A target mean nearest-neighbour distance of 1.855 Å, with a tolerance of 0.001 Å, is set for GeC (single layer). The required strain along a shortest lattice vector under uniaxial stress is located by calculations with PET-MAD-S 1.6 in UPET 0.3.1. Runs are possible only at the following settings: -0.8, 0, +0.8 and +1.6 %.

The first run, at 0 %, gives 1.860 Å. The value obtained so far is too high. Since stretching a crystal usually moves its atoms apart, −0.8 % was run next, and 1.853 Å was obtained. The search ends without a setting being found. The results for −0.8 % and 0 %, which are neighbours among the available settings, enclose 1.855 Å, yet both lie outside the tolerance. −0.8 % comes closest, at 1.853 Å. By linear interpolation, 1.855 Å would be reached at about −0.57 %.